The task: among 11 crystals of space group C2 that contain selenium, find a crystal with a transverse speed of sound of 1.35 km/s, within 0.07 km/s. MACE with MACE-MPA-0 calculates one candidate after another. The following table collects the volume per atom of the candidates, as earlier calculations give it.

| candidate | volume per atom (Å³) |
|---|---|
| Si3SeO8 | 15.09 |
| K6TaNbSe16 | 31.59 |
| CdCu2GeSe2S2 | 22.10 |
| Li2ZnSiSe2S2 | 21.17 |
| Li2Al2SeS3 | 20.98 |
| GaTlTeSe | 32.09 |
| K2FeCoSe4 | 26.86 |
| ZnAg2SiSe2S2 | 23.21 |
| ZnCu2SiSe2S2 | 20.12 |
| MgCu2GeSe2S2 | 21.50 |
| ZnAu2SiSe2S2 | 23.00 |

To choose among the candidates, the search uses what earlier results show for crystals of space group C2 that contain selenium, namely that a larger volume per atom mostly comes with a lower transverse speed of sound. The first candidate, ZnCu2SiSe2S2, gives 2.41 km/s. Too high, so we pick a crystal with a larger volume per atom, namely ZnAg2SiSe2S2 at 23.21 Å³. It yields 1.84 km/s. A straight line through the last two results puts the target at a volume per atom of about 25.87 Å³. Among the crystals left, K2FeCoSe4 comes nearest with 26.86 Å³, and it gives 1.35 km/s. The search ends with K2FeCoSe4, whose value of 1.35 km/s meets the target. In total it needs three runs.